The task: find the biaxial strain in the (001) plane at which ZrMo2 (cubic Laves) has an in-plane stress of -5.983 GPa, give or take 0.600 GPa. Calculations with PBEsol, run in the unnamed code, will answer it. Keep in mind that runs can only be done at the following settings: -2.4, -1.2, +1.2 and +2.4 %.

To begin, a run at +1.2 % yields 2.828 GPa.

So far the value is too high. Since more stretching needs more tensile stress, the next setting should lie on the side this points to, so we try -2.4 %. It gives -6.097 GPa.

We are now within the tolerance, which ends the search after two runs.